This entry records a search over biaxial strain in the (001) plane for ScGa3O6 (Cm). The target is a minimum direct gap of 2.57 eV, within 0.02 eV, and each run is a PBE calculation in CP2K. The available runs cover -3.6, -2.4, -1.2 and 0 % and nothing in between.

I start at 0 % and get 2.40 eV.

My first run used a setting at one end of the available range, and the value came out too low. That left only the settings on one side. I ran −1.2 % next, and it gave 2.57 eV.

This lies close enough to the target of 2.57 eV, and I stopped after two runs.